A screen of crystals that contain silicon for a target effective hole mass

Using rSCAN in VASP 6.6.1, we went through 8 crystals that contain silicon one candidate at a time, looking for one with an effective hole mass of 0.63 mₑ, within 0.04 mₑ. All structures were taken from an earlier relaxation with PBEsol. Each candidate's band gap is already available from earlier calculations, and we list these values here.

```
candidate       structure  band gap (eV)
SiTeO4               Cmmm            0.4
ScTaSi2O8           I-4m2            4.2
Ca12SiGe3O4          Pmm2            0.3
SiSn3O8              Immm            2.1
SiGe2SnO8              Pm            2.4
TiSi6C7               R3m            1.1
SiC                   R3m            2.2
HfNiSi       half-Heusler            0.8
```

In earlier results for crystals that contain silicon, candidates with a larger band gap mostly also had a larger effective hole mass, so we let the band gap steer the search. We begin with SiGe2SnO8, whose effective hole mass comes out at 1.38 mₑ. To bring the result down, we pick a crystal with a smaller band gap, namely TiSi6C7 (1.1 eV), and obtain 0.78 mₑ. A linear estimate from the two latest results points to a band gap around 0.8 eV, and HfNiSi (0.8 eV) is the nearest candidate still left. It gives 0.63 mₑ. This is close enough to 0.63 mₑ to satisfy the tolerance, and we take this crystal as the result.